## Finding the share of I replaced by Cl at which MgI2 (CdI2 type) reaches a target volume per atom

To find the share of I replaced by Cl that gives MgI2 (CdI2 type) a volume per atom of 24.6 Å³ (within 0.6 Å³), I ran a series of r2SCAN+D3(BJ) calculations in GPAW. Of all the settings one might want, only 0, 16.7, 83.3 and 100 % can actually be computed.

A first run at 100 % comes out at 21.8 Å³. The first run used a setting at one end of the range, and its value came out too low. That leaves only the settings on one side, so the next run uses 83.3 %. It gives 24.8 Å³. This result is close enough to 24.6 Å³, and the search ends after two runs.